Solution: the biaxial strain in the (001) plane needed for a given volume per atom of ZnCu2GeTe4 (I-42m)

The task is to find the biaxial strain in the (001) plane at which ZnCu2GeTe4 (I-42m) has a volume per atom of 26.35 Å³, to within 0.02 Å³. The volume per atom is calculated with LDA in VASP. We are restricted to runs at 0, +0.8, +1.6 and +2.4 %.

The first run, at 0 %, gives 25.91 Å³.
The value so far is too low. Since stretching a crystal usually gives it more volume, the next setting to try is +0.8 %, which gives 26.07 Å³.
A linear estimate based on the last two runs gives about +2.20 %. Running at the nearest setting, +2.4 %, yields 26.36 Å³.
At +2.4 %, the value is 26.36 Å³, which meets the target of 26.35 Å³. The search took three runs.